**Adjusting biaxial strain in the (001) plane to reach a target mean nearest-neighbour distance in Y2VPO8 (I-4m2)**

For Y2VPO8 (I-4m2), we look for the biaxial strain in the (001) plane that gives a mean nearest-neighbour distance of 1.760 Å within 0.001 Å. The mean nearest-neighbour distance is calculated with PET-OMat-S, using UPET. Only the following settings can be used in a run: -3, -2, -1 and 0 %.

The first run, at -3 %, gives 1.742 Å. At this point the result is too low. It is known that stretching a crystal usually moves its atoms apart. Applying this, the next setting is -1 %, and the run gives 1.755 Å. A straight line through the last two runs reaches the target at about -0.2 %. The nearest available setting is 0 %, and it gives 1.760 Å. This result is within the tolerance, and the search ends after three runs.